At which biaxial strain in the (0001) plane does the mean nearest-neighbour distance of Al4As3P (R3m) come to 2.3882 Å, within 0.0030 Å? Calculations with LDA in CP2K are used to answer this. The available settings are limited to -3, -1.5, 0, +1.5 and +3 %.

At 0 %, the first calculation gives 2.4032 Å.

The last result is too high. Given that stretching a crystal usually moves its atoms apart, the search moves to -1.5 %. This setting yields 2.3864 Å. This meets the target within the tolerance. The search ends after two runs.